Selection of a crystal with a chosen density from crystals of two elements

Which of 10 crystals of two elements has a density of 8.3 g/cm³, within 0.4 g/cm³? The density is calculated with PET-OMAD-S in UPET 0.3.1, one candidate at a time.

The table gives the known mean atomic mass for every candidate.

```
candidate    structure  mean atomic mass (u)
BP            wurtzite                 20.89
Ti2W3           I4/mmm                129.45
RhRu              R-3m                101.99
LiMg            P4/mmm                 15.62
Ti3In       Cu3Au type                 64.61
InPt2      cubic Laves                168.33
V2Mo       cubic Laves                 65.94
ZrPd3       Cu3Au type                102.62
CoAs         NiAs type                 66.93
ScF3         ReO3 type                 25.49
```

In earlier results for crystals of two elements, the mean atomic mass and the density mostly rise together: a higher mean atomic mass comes with a higher density. The search uses this.

BP is calculated first and gives a density of 3.0 g/cm³. The result falls short of the target. The next candidate should have a higher mean atomic mass, and CoAs, at 66.93 u, is chosen. It yields 8.4 g/cm³. The search is complete. This crystal is the one that was looked for.